**Selecting crystals with the half-Heusler structure by their minimum direct gap**

We sought the crystal among 9 crystals with the half-Heusler structure whose minimum direct gap is 5.66 eV, within 0.04 eV. The minimum direct gap was calculated for one candidate at a time with LAK in VASP.

The formation energy of each candidate is known from earlier calculations and is listed below.

| candidate | formation energy (eV/atom) |
|---|---|
| TaRuAs | -0.5273 |
| LiZnAs | -0.5890 |
| TaRuSb | -0.4817 |
| TaRuBi | 0.0133 |
| HfAlAu | -0.5122 |
| CaHF | -2.5024 |
| HfNiSn | -0.5388 |
| TiPtGe | -0.9615 |
| TiNiSi | -0.6805 |

For crystals with the half-Heusler structure, earlier results indicate that the minimum direct gap is mostly smaller where the formation energy is higher. The choice of candidates follows this trend.

For the first candidate, TiNiSi, the minimum direct gap came out as 1.72 eV. Since the value was below the target, we chose a crystal with a lower formation energy. The choice was CaHF, at -2.5024 eV/atom, which gave 5.66 eV. It is therefore the crystal that was looked for. The search required two runs.